The task is to find the strain along [11-20] under uniaxial stress at which In3Ni2 (P-3m1) has a transverse strain of −0.20 %, to within 0.05 %, using calculations with r2SCAN in the unnamed code. The calculations in this exercise can only be run at the following settings: -1.6, -0.8, +0.8 and +1.6 %.

The first calculation, at +1.6 %, yields −0.45 %. Our current result is too low, and we know that a crystal that is stretched in one direction usually shrinks across it. This tells us which side of the range to search, and the next run, with −0.8 %, gives 0.24 %. The linear estimate based on the last two runs is about +0.73 %. Since +0.8 % is the nearest setting we have, we run there and find −0.23 %. That is close enough to the target of −0.20 %, and the search stops after three runs.